# Selecting from crystals that contain sodium by effective electron mass

The aim is to find, among 9 crystals that contain sodium, one with an effective electron mass of 0.357 mₑ (tolerance 0.009 mₑ). Each candidate is calculated in turn with PW91 in SIESTA 5.4.2. Each candidate's band gap, from earlier calculations:

```
candidate,structure,band gap (eV)
Na3CuBr4,P-43m,1.925
Na2Se,antifluorite,2.100
KNaZn2F6,Fm-3m,3.867
NaI,CsCl type,2.348
Na3LiI4,P-43m,4.024
NaBiSe2,R-3m,1.097
Na3CuCl4,P-43m,2.004
Na2TaNbO6,R3,2.469
Na3CuI4,P-43m,2.360
```

Among crystals that contain sodium, a larger band gap has mostly gone with a larger effective electron mass in earlier results. The choice follows this. For Na3CuCl4, the first candidate, the result is 0.434 mₑ. Above the target, hence NaBiSe2 next, whose band gap of 1.097 eV is smaller. Result: 0.169 mₑ. From a straight line through the last two points, the band gap should be near 1.740 eV. We choose Na3CuBr4, with 1.925 eV, and obtain 0.354 mₑ. That is within tolerance. This crystal is the one looked for, and the search ends.